Target density of Ba2HfTiO6 (P4/mmm): search over pressure

The pressure at which the density of Ba2HfTiO6 (P4/mmm) comes to 7.465 g/cm³, within 0.020 g/cm³, is sought. Calculations were performed with PET-MAD-S 1.6 in UPET 0.3.1. No settings other than 0, 2.5, 5, 7.5 and 10 GPa were considered in the calculations.

At 0 GPa, the first run yields 7.244 g/cm³. The next run used 5 GPa, which gave 7.453 g/cm³. This setting was chosen on the side indicated by physics, since pressure raises the density and the preceding value was too low. This value lies within the tolerance, so the search was concluded after two runs.